We search 9 crystals of three elements for one with a volume per atom of 12.1 Å³ to within 0.9 Å³. Candidates are calculated one after another using PBEsol in VASP.

The following table gives the mean atomic mass, which is known for all candidates.

```
candidate           mean atomic mass (u)
CoCO3 (R-3c)                          24
BaTiO3 (Pm)                           47
MgZn3O4 (Pmm2)                        36
LaMg2Ge2 (P-3m1)                      67
Hf2SnO6 (Immm)                        64
HgPbO3 (R-3c)                         91
Cd6Te5S (P31m)                       112
TaNb7N8 (Fmm2)                        59
Cs3AuTe (P6_3/mmc)                   145
```

In crystals of three elements, as earlier results show, those with a higher mean atomic mass mostly also have a larger volume per atom. The search is directed accordingly.

1. Starting with HgPbO3, we obtain a volume per atom of 14.1 Å³.
2. With the result above the target, we continue with LaMg2Ge2, whose mean atomic mass is lower at 67 u. It gives 24.5 Å³.
3. Against the expected trend, LaMg2Ge2 moves the result away from the target, which shows that the mean atomic mass is not all that counts. We continue the search. Since the result is too high, the next candidate should have a lower mean atomic mass. We choose MgZn3O4, with 36 u, and obtain 11.8 Å³.

The result for MgZn3O4, 11.8 Å³, is within the tolerance, which completes the search after three runs.